# Biaxial strain in the (100) plane and the density of WMoSn2S8 (Pmm2): locating a target value

Exercise: at which biaxial strain in the (100) plane does the density of WMoSn2S8 (Pmm2) reach 5.289 g/cm³, within 0.020 g/cm³? We answer this with calculations using rVV10 in the unnamed code. Calculations are available only at -4.5, -3, -1.5 and 0 %.

The first run is at 0 %. It gives 4.934 g/cm³. We have a value that is too low. It is known that stretching a crystal usually lowers its density. This points to -1.5 % as the next setting. That run gives 5.054 g/cm³. A linear estimate from the last two runs gives about -4.4 %. The nearest available setting is -4.5 %. There we get 5.300 g/cm³. The result lies within the tolerance. We are done after three runs.

All runs so far are collected in the following table, in order.

```
strain (%)  density (g/cm³)
0                     4.934
-1.5                  5.054
-4.5                  5.300
```